Target mean nearest-neighbour distance of Li3P (P6_3/mmc): determination of the biaxial strain in the (0001) plane

The biaxial strain in the (0001) plane is sought at which Li3P (P6_3/mmc) has a mean nearest-neighbour distance of 2.512 Å within 0.002 Å. Each run is an r2SCAN calculation in the unnamed code. The choice of setting is restricted to 0, +1, +2 and +3 %.

The search begins at +2 %, giving 2.503 Å.

So far the value is too low, and stretching a crystal usually moves its atoms apart. This points to +3 %, which gives 2.511 Å.

The target 2.512 Å is met within the tolerance, which ends the search after two runs.